# GaInSb2 (P-4m2): choice of biaxial strain in the (001) plane for a target in-plane stress

At what biaxial strain in the (001) plane does the in-plane stress of GaInSb2 (P-4m2) reach -0.738 GPa, within 0.100 GPa? Calculations with PET-OMAD-S+D3(BJ) in UPET 0.3.1 answer this. The settings that can be computed are -2, -1, +1 and +2 %.

Starting at -2 % gives a value of -1.307 GPa. So far the result is too low. Since more stretching needs more tensile stress, the search moves to +1 %. The value there is 0.613 GPa. The last two points, joined by a straight line, meet the target at about -1.1 %. The closest setting on offer is -1 %. There the value is -0.673 GPa. This is within the tolerance of the target. The search ends.

The following table collects the runs discussed above, from first to last.

| strain (%) | in-plane stress (GPa) |
|---|---|
| -2 | -1.307 |
| 1 | 0.613 |
| -1 | -0.673 |